Selecting among films with (100) faces by their ionisation energies

This search targets an ionisation energy of 4.9 eV (within 0.1 eV) among 12 films with (100) faces. I calculate candidates one by one with LDA in Quantum ESPRESSO. I start from the mean nearest-neighbour distance values of the candidates, known from earlier calculations and collected in the following table.

| candidate | crystal structure | film | mean nearest-neighbour distance (Å) |
|---|---|---|---|
| TiO2(100) | C2/m | 17.3 Å | 1.8335 |
| Li2HfO3(100) | C2/m | 14.0 Å | 1.9722 |
| SiGeO4(100) | Pmn2_1 | 8.3 Å | 1.7394 |
| HfO2(100) | – | 9 Å, Hf at the surface | 2.0399 |
| MgZn2O3(100) | C2/m | 8.9 Å | 2.0124 |
| HfTiO4(100) | P-42_1m | 7.0 Å | 1.8871 |
| SrTiO3(100) | I4/mcm | 8.2 Å | 1.9737 |
| Sc3AlIn2N6(100) | C2/m | 14.1 Å | 2.1091 |
| Sc2SeS2(100) | I-4m2 | 5.7 Å | 2.4111 |
| SiO2(100) | P4_12_12 | 4.9 Å | 1.6186 |
| ZrTiO4(100) | P2_1 | 14.5 Å | 1.9442 |
| SnPb4Se5(100) | I4/mmm | 4.3 Å | 2.7741 |

Since earlier results for films with (100) faces mostly pair a larger mean nearest-neighbour distance with a lower ionisation energy, I use the mean nearest-neighbour distance to pick which candidate to try.

I start with Sc2SeS2(100), whose ionisation energy comes out as 5.6 eV. Since the value is too high, the next candidate should have a larger mean nearest-neighbour distance. I take SnPb4Se5(100) (2.7741 Å), which yields 4.9 eV. The value agrees with 4.9 eV within the tolerance, so this crystal is the answer to the search.